## Which of the crystals of space group C2/m reaches the wanted effective hole mass?

Among 10 crystals of space group C2/m, we look for an effective hole mass of 0.38 mₑ, within 0.07 mₑ. One candidate at a time, LDA calculations in CP2K 2026.2 give the effective hole mass. The crystal structures used here are relaxed beforehand with r2SCAN.

The following table gives the minimum direct gap of the candidates, taken from earlier calculations.

```
candidate	minimum direct gap (eV)
Mg2Sb2O7	2.386
Sc4AlInN6	1.558
ScAlIn2N4	1.695
Y6ScInN8	0.635
Mg2P2O7	5.656
Sc5GaN6	1.247
ScGa2In3N6	1.427
Sc3Al2N5	1.314
Zr2Al2O7	3.479
Sc2AlIn3N6	2.336
```

Earlier results for crystals of space group C2/m show that those with a larger minimum direct gap mostly have a larger effective hole mass. We use this to guide the choice. We start with ScGa2In3N6, which gives 0.59 mₑ. The result is too high. Next comes Sc5GaN6, whose minimum direct gap is smaller at 1.247 eV, and it yields 0.40 mₑ. So this crystal is the one we look for, found after two runs.